The task is to find the biaxial strain in the (001) plane that puts the mean nearest-neighbour distance of MgSn5O6 (P4mm) at 2.1630 Å, with a tolerance of 0.0020 Å. We calculate with PBE+D3(BJ), using VASP 6.6.1. The available settings are -1.2, 0, +1.2 and +2.4 %. There are no runs at any other setting.

At 0 %, the result is 2.1769 Å. The value so far is too high. Since stretching a crystal usually moves its atoms apart, the next setting to try is -1.2 %, on the side that this points to. It gives 2.1639 Å. That is within the tolerance, so the search stops here.